For SrO (rock salt), the task is to tune the share of Sr replaced by Mg until the shear modulus is 80.02 GPa, within 1.00 GPa. Each setting is calculated with PBEsol+D3(BJ) in SIESTA. The setup allows runs at 0, 25, 50 and 75 % only, and nothing in between.

A first run at 25 % yields 71.72 GPa. Too low, and with one run we do not know in which direction to change the setting. The second run, at 0 %, gives 66.68 GPa. Taking a straight line through the last two runs, we expect the target near 66 %. The run at 75 %, the nearest setting available, gives 93.35 GPa.

The target is now bracketed by 25 % and 75 %. A run at 50 %, in between, gives 80.49 GPa. This lies close enough to the target value of 80.02 GPa, so no further runs are needed. Between the runs, an interpolation suggests that 80.02 GPa would be hit at about 48.7 %.